## Screening crystals of three elements for a wanted maximum zone-centre phonon frequency without LO shift

The task is to find, among 13 crystals of three elements, a crystal with a maximum zone-centre phonon frequency without LO shift of 614.79 cm⁻¹, to within 30.00 cm⁻¹, calculating one candidate at a time with PET-MAD-S 1.6 in UPET. To start with, this is the mean nearest-neighbour distance of each candidate from earlier calculations:

| candidate | structure | mean nearest-neighbour distance (Å) |
|---|---|---|
| LiZnC12 | P6/mmm | 1.6676 |
| MgZnSe2 | P3m1 | 2.4872 |
| TiNbAl4 | Amm2 | 2.7167 |
| LiBiTe2 | R3m | 2.8357 |
| Ti4CN2 | I-4m2 | 2.0819 |
| Nb2BP | P6_3/mmc | 2.3560 |
| TiSO4 | Cmmm | 1.9154 |
| Si2PbN4 | Pm | 1.8198 |
| Zr2MoN | P6_3/mmc | 2.4466 |
| Al7InP8 | R3m | 2.3771 |
| Si5Ge2C3 | R3m | 1.9883 |
| NaCuSe | P4/nmm | 2.6766 |
| TaNb2C3 | R32 | 2.2650 |

For crystals of three elements, earlier results show that the mean nearest-neighbour distance and the maximum zone-centre phonon frequency without LO shift mostly move in opposite directions, with a larger mean nearest-neighbour distance going along with a lower maximum zone-centre phonon frequency without LO shift, and that guides the search.

1. First up is TiSO4, which gives 664.39 cm⁻¹.
2. We're above the target, so we pick Si5Ge2C3, whose mean nearest-neighbour distance of 1.9883 Å is larger. That gives 814.46 cm⁻¹.
3. The rule of thumb let us down with Si5Ge2C3, whose result moved away from the target. The mean nearest-neighbour distance is only part of the picture, and we continue. We're above the target, so we pick TaNb2C3, whose mean nearest-neighbour distance of 2.2650 Å is larger. That gives 550.39 cm⁻¹.
4. The linear estimate from the last two results is a mean nearest-neighbour distance of about 2.1975 Å. Of those left, Ti4CN2 is nearest, with 2.0819 Å, and it comes out at 642.11 cm⁻¹.

With that result, close to 614.79 cm⁻¹, this crystal is the one the search was looking for.